The aim is to find the pressure at which LiI (rock salt) has a minimum direct gap of 4.75 eV to within 0.03 eV. Each run is a PBE calculation in Quantum ESPRESSO. Runs are restricted to 0, 1.5, 3 and 6 GPa, with no intermediate settings possible.

The first run, at 0 GPa, gives 4.25 eV.

At the end of the range, the first run fell short of the target. That leaves the settings on one side only. With 3 GPa, the result is 4.76 eV.

With the result this close to 4.75 eV, within the tolerance, no further runs are needed. The search took two runs.